The question addressed here is at which strain along [100] under uniaxial stress the density of TiTaPb2O6 (P4/mmm) reaches 9.293 g/cm³, within 0.004 g/cm³, and it is answered by PBE calculations in SIESTA. Calculations are available only at -1, -0.5, 0, +0.5 and +1 %, so the answer can be given only in terms of these settings.

The first setting tried is 0 %, which gives 9.281 g/cm³. The value obtained so far is too low, and since stretching a crystal usually lowers its density, the next run was placed at −1 %, which gave 9.324 g/cm³. A linear estimate based on the last two runs puts the target near −0.28 %. Since the closest setting available is −0.5 %, the run is made there, with a result of 9.303 g/cm³. At this point the search stops without success. The results for −0.5 % and 0 % enclose the target of 9.293 g/cm³, yet these neighbouring settings both miss the tolerance. Of the two, −0.5 % comes closest with 9.303 g/cm³, and a linear estimate between them puts the target at approximately −0.27 %.